### Matching a wanted volume per atom among crystals that contain tellurium

We have 11 crystals that contain tellurium and want one with a volume per atom of 15.78 Å³, give or take 1.00 Å³. Each candidate gets its own PBE calculation in VASP. We already know the mean atomic mass for all candidates. Here are the values.

```
candidate    structure  mean atomic mass (u)
HfTe2           I4/mmm                 144.6
Zn2BeTe3        P6/mmm                  87.1
SrTe       zinc blende                 107.6
ZnBe4Te           P6mm                  38.2
ZnCd3Te2          R-3m                 109.6
PdSbTe          P4/nmm                 118.6
BeNiTe6            R-3                 104.2
Mg3Cd2Te3       P4/mmm                  85.1
Nb3MoTe2          P4mm                 105.0
HoSbTe3         P4/mmm                 133.9
Na3TlTe2           R3m                  88.1
```

Earlier data on crystals that contain tellurium suggest that the mean atomic mass and the volume per atom rise together: a higher mean atomic mass mostly comes with a larger volume per atom. The choice of candidates follows this. The search starts with ZnCd3Te2. Its volume per atom is 46.94 Å³. To bring the value down, we try ZnBe4Te, with a mean atomic mass of 38.2 u, which is lower. It returns 15.47 Å³. With that, the search finds its crystal and ends.